Calculations with PBEsol in ABINIT are used to track down the strain along [001] under uniaxial stress at which the mean nearest-neighbour distance of GeO2 (P4_2/mnm) comes to 1.9011 Å, allowing a margin of 0.0010 Å. Because runs can only be performed at -1, 0, +1 and +2 %, the question comes down to choosing among these settings.

The search begins at 0 %, where the result is 1.8832 Å.

It is known that stretching a crystal usually moves its atoms apart. Since the value found so far is too low, the search shifts accordingly to +1 %, where the result is 1.8921 Å.

A linear estimate from the last two runs points to roughly +2.0 %, so the next run uses the nearest available setting, +2 %, and yields 1.9011 Å.

That falls inside the tolerance, which brings the search to a close.